Candidate by candidate, PBE calculations in VASP test 12 crystals of space group P-6 that contain oxygen for a density within 0.3 g/cm³ of 6.2 g/cm³.

The search can draw on the mean atomic mass, known for all candidates and listed below.

| candidate | mean atomic mass (u) |
|---|---|
| ZrNbO2 | 54 |
| Zr5TiO6 | 50 |
| BaSrH3NO6 | 28 |
| ZrMoO2 | 55 |
| ZrWO2 | 77 |
| BaMgBO3F | 34 |
| ZrCrO2 | 44 |
| BaZnBO3F | 40 |
| TiWO2 | 66 |
| HfWO2 | 99 |
| CrWO2 | 67 |
| ZrTi5O6 | 36 |

Earlier data on crystals of space group P-6 that contain oxygen suggest that the mean atomic mass and the density rise together: a higher mean atomic mass mostly comes with a higher density. The choice of candidates follows this.

Zr5TiO6 goes first, with a density of 6.6 g/cm³. That is too high, so we pick a crystal with a lower mean atomic mass: ZrCrO2, with 44 u. It gives 6.2 g/cm³. The result meets the target of 6.2 g/cm³, so this crystal is the answer.